Here we look for the number of layers at which the band gap of GaTe (P6_3/mmc) equals 1.5 eV, within 0.1 eV, based on PBEsol+D3(BJ) calculations in GPAW 26.7.0. Each crystal structure had first been relaxed with PBE+D3(BJ), and these calculations build on that. Runs are available only at the following settings: 1, 2, 3 and 4 layers.

At 3 layers, the starting point, the result is 0.5 eV. Too low so far. To find out which way to move, a second run is done at 2 layers, with a result of 0.8 eV.

The direction was right, but the step was too small. At 1 layer, further along, the result is 1.5 eV. The result lies within the tolerance, and the search is finished.